The aim is to find the biaxial strain in the (001) plane at which ZnCd2SeS2 (I-4m2) has a maximum zone-centre phonon frequency without LO shift of 290.9 cm⁻¹, to within 0.6 cm⁻¹. Calculations were carried out with PBEsol in VASP 6.6.1. The setting may take the values -1, -0.5, 0, +0.5 and +1 % and no others.

The value obtained at 0 %, the starting point, is 293.8 cm⁻¹. The value is too high. To establish which way to move, a further run is made at +1 %, with the result 288.3 cm⁻¹.

According to a straight line through the last two values, the target should be met at roughly +0.53 %. The run at +0.5 %, the nearest setting available, gives 291.1 cm⁻¹. This result is close enough to the target, within the stated tolerance, and the search ends at this point.